The question here is at which biaxial strain in the (001) plane the volume per atom of YNbO4 (P2_1/c) reaches 14.02 Å³, within 0.03 Å³. I answer it with calculations using MACE-MPA-0 in MACE 0.3.16. The calculations can be set up at -1.2, 0, +1.2 and +2.4 %, and at no other settings.

Starting at 0 %, the calculation gives 13.63 Å³.

So far the result is too low. It is known that stretching a crystal usually gives it more volume. That points to +1.2 % as the next setting, and it gives 13.82 Å³.

A straight line through the last two runs reaches the target at about +2.5 %. The nearest available setting is +2.4 %, which gives 14.02 Å³.

That is close enough to the target of 14.02 Å³, and the search stops after three runs.

The table below lists all runs described above, in the order in which they were made.

| strain (%) | volume per atom (Å³) |
|---|---|
| 0 | 13.63 |
| 1.2 | 13.82 |
| 2.4 | 14.02 |